## Adjusting biaxial strain in the (0001) plane to set the band gap of ZrHf2Se2S4 (P3m1)

Calculations with PBE0 in VASP 6.6.1 were used to find the biaxial strain in the (0001) plane that brings the band gap of ZrHf2Se2S4 (P3m1) to 1.711 eV within 0.020 eV. All crystal structures were relaxed beforehand with PBE+D3(BJ). Within this data set, the setting takes the values -1, -0.5, 0, +0.5 and +1 % only.

The first run, at +0.5 %, gives 1.885 eV.

The result lies above the target. A second run at 0 %, needed to establish the direction, gives 1.804 eV.

The last two results, connected by a straight line, meet the target at about -0.57 %. At -0.5 %, the closest available setting, the result is 1.720 eV.

This value lies within the tolerance of the target, and the search stops here.